Using UPET 0.3.1 with PET-MAD-S 1.6+D3(BJ), the workflow calculates the mean nearest-neighbour distance of 11 crystals that contain tantalum one by one until it finds a value of 2.0559 Å, within 0.0300 Å.

For all candidates the mean atomic mass is known in advance, as the following table shows.

| candidate | structure | mean atomic mass (u) |
|---|---|---|
| K2TaNbO6 | P4/mmm | 44.8 |
| TaNbO5 | Pm | 50.6 |
| TaNbP2 | P1 | 84.0 |
| Na2TaNbS6 | Fm-3m | 51.2 |
| ScTaO4 | P-4m2 | 48.3 |
| Sr2TaInN4 | C2/m | 65.9 |
| TaRuAs | half-Heusler | 119.0 |
| LiTaO3 | P4/mbm | 47.2 |
| TaAlO4 | C2/m | 45.3 |
| Ta2NiS5 | Cmcm | 72.6 |
| TaN | I4_1md | 97.5 |

Among crystals that contain tantalum, earlier results show that those with a higher mean atomic mass mostly have a larger mean nearest-neighbour distance. This guides the choice of the next candidate. For Sr2TaInN4, the first crystal calculated, the mean nearest-neighbour distance is 2.2685 Å. This is too high, so the next candidate should have a lower mean atomic mass. The choice is TaAlO4, whose mean atomic mass is 45.3 u, and it gives 1.8588 Å. The linear estimate from the last two results is a mean atomic mass of about 55.2 u. Among those left, Na2TaNbS6 lies closest (51.2 u) and gives 2.5980 Å. Following a straight line through the previous two results, the target should lie at a mean atomic mass near 46.9 u. Of the crystals not yet calculated, LiTaO3 (47.2 u) is closest, giving 2.0456 Å. The result matches the target of 2.0559 Å within the tolerance, so the search stops with this crystal.